For W3Mo5N8 (Cm), the biaxial strain in the (001) plane is varied until the mean nearest-neighbour distance reaches 2.1351 Å within 0.0009 Å. All runs use PBEsol in VASP 6.6.1. Calculations can be performed at -2, -1, 0, +1 and +2 % only.

The search starts at +1 %, where the result is 2.1460 Å. It is known that stretching a crystal usually moves its atoms apart. As the value so far is too high, −1 % is the appropriate next setting. It yields 2.1346 Å.

The result matches the target 2.1351 Å within the tolerance, so no further runs are needed. An interpolation between the runs puts the exact target of 2.1351 Å near −0.91 %.